We search 10 crystals of space group I4_1/a for a heat capacity at 300 K of 19.18 J/(K·mol of atoms), within 0.10 J/(K·mol of atoms). Each candidate is calculated in turn with PET-OMAD-S in UPET. For each candidate, the mean nearest-neighbour distance is known from earlier work. The table collects these results.

\begin{tabular}{lr}
\hline
candidate & mean nearest-neighbour distance (Å) \\
\hline
ZrHfO4 & 2.053 \\
BiPO4 & 1.704 \\
SrWS4 & 2.335 \\
HfGeO4 & 1.836 \\
SrMoO4 & 1.908 \\
WPbO4 & 1.930 \\
CaWO4 & 1.902 \\
MoPbO4 & 1.917 \\
BiAsO4 & 1.852 \\
ZrSiO4 & 1.739 \\
\hline
\end{tabular}

Earlier results for crystals of space group I4_1/a show that those with a larger mean nearest-neighbour distance mostly have a higher heat capacity at 300 K. This guides the choice of candidate.

The first candidate is WPbO4. Its heat capacity at 300 K comes out at 20.18 J/(K·mol of atoms).

The value exceeds the target. A smaller mean nearest-neighbour distance is called for. HfGeO4 has 1.836 Å and gives 18.27 J/(K·mol of atoms).

The last two results define a straight line. It meets the target at a mean nearest-neighbour distance of about 1.881 Å. CaWO4, at 1.902 Å, is nearest among those left. It yields 19.19 J/(K·mol of atoms).

This is the crystal that was looked for. The search took three runs.